Which of 13 crystals that contain aluminium has a minimum optical phonon frequency of 43.2 cm⁻¹, within 3.0 cm⁻¹? The minimum optical phonon frequency is calculated for one candidate at a time, with PET-OMAD-S in UPET 0.3.1. Values of the bulk modulus from earlier calculations are given below for all candidates.

<table>
<tr><th>candidate</th><th>structure</th><th>bulk modulus (GPa)</th></tr>
<tr><td>Al2CdTe4</td><td>P-42m</td><td>32</td></tr>
<tr><td>AlInSbN</td><td>R3m</td><td>70</td></tr>
<tr><td>AlIn6As2P5</td><td>I4mm</td><td>65</td></tr>
<tr><td>Al3Cu</td><td>Cu3Au type</td><td>85</td></tr>
<tr><td>AlGa2N3</td><td>P3m1</td><td>185</td></tr>
<tr><td>Al3In3As5P</td><td>P3m1</td><td>62</td></tr>
<tr><td>GaAl3As4</td><td>R3m</td><td>66</td></tr>
<tr><td>AlIn5Sb4As2</td><td>Cm</td><td>45</td></tr>
<tr><td>Zn3AlPt3Sn</td><td>Amm2</td><td>142</td></tr>
<tr><td>AlGa2P3</td><td>I-4m2</td><td>80</td></tr>
<tr><td>ScAlCu2</td><td>Heusler</td><td>107</td></tr>
<tr><td>Al2InSb3</td><td>Imm2</td><td>45</td></tr>
<tr><td>AlSnBrN2</td><td>I-4m2</td><td>118</td></tr>
</table>

In the earlier results for crystals that contain aluminium, the minimum optical phonon frequency was mostly higher for crystals whose bulk modulus is higher. This trend guided the order in which candidates were examined.

The first candidate is AlGa2P3, and its minimum optical phonon frequency comes out as 91.4 cm⁻¹.

With the result too high, Al2CdTe4 is taken next, as its bulk modulus of 32 GPa is lower. It gives 45.1 cm⁻¹.

The target 43.2 cm⁻¹ is thereby met, so this crystal was taken as the one looked for.